The search covers 11 films that contain arsenic, looking for an electron affinity of 3.735 eV within 0.020 eV. I calculated the electron affinity for one candidate at a time, with MS2 in GPAW. For the crystal structures, a relaxation with another method, PBE, was done first.

We already have the band gap of each candidate from previous calculations. They are:

```
candidate        crystal structure                    film  band gap (eV)
GaInSbAs(11-20)               P3m1                   8.7 Å          1.137
In2SbAs(10-10)                   –  8 Å, Sb at the surface          0.341
Ga3SbAsP(11-20)               P3m1                   6.2 Å          0.437
InAs(10-10)                      –  8 Å, As at the surface          0.928
Ga4As3P(010)                    Cm                   4.0 Å          1.863
Al4GaAs2P3(100)               Imm2                   7.9 Å          1.651
GaInAs2(11-20)                 R3m                   4.2 Å          1.717
CaGa2As2(11-20)               R-3m                   4.0 Å          1.224
Zn2As3I(001)                  C2/c                   3.9 Å          1.415
AlGa2SbAs2(100)              I-4m2                   4.2 Å          1.187
GaAs(110)              zinc blende                  16.3 Å          1.018
```

Among films that contain arsenic, a larger band gap has mostly gone with a smaller electron affinity in earlier results. I used that to guide the choice.

1. The first candidate is InAs(10-10), and its electron affinity comes out at 4.141 eV.
2. This is more than the target, which points toward a larger band gap. Zn2As3I(001), with 1.415 eV, gives 3.747 eV.

This crystal is the answer, since its result is within the tolerance of the target.